The objective was an effective hole mass of 0.82 mₑ, within 0.06 mₑ, from one of 8 crystals of space group Fm-3m. Candidates were calculated one after another in FLEUR with PBE. The geometries used were taken from prior relaxations with PBEsol.

Previously calculated minimum direct gaps of the candidates are listed below.

```
candidate  minimum direct gap (eV)
Rb2KBiF6                       4.8
K2TeCl6                        2.7
ZrSn2PbO6                      1.8
K2CuAsCl6                      1.7
K2AgSbCl6                      2.3
TiSnPb2O6                      2.6
Li3Bi                          1.1
Cs3Sb                          1.2
```

Earlier results for crystals of space group Fm-3m showed that those with a larger minimum direct gap mostly had a larger effective hole mass. This trend was used to choose the next candidate.

ZrSn2PbO6 was calculated first. Its effective hole mass came out at 0.47 mₑ. The value was below the target. TiSnPb2O6 followed, with a larger minimum direct gap of 2.6 eV, and yielded 0.54 mₑ. To bring the value up, a larger minimum direct gap was needed. K2TeCl6, at 2.7 eV, was calculated and returned 1.77 mₑ. The search ended without a match. Based on the results so far and the rule that guided the search, the wanted crystal was expected to have a minimum direct gap between 2.6 eV and 2.7 eV, but none of the untried candidates fell in that range. The closest result was that of TiSnPb2O6, at 0.54 mₑ.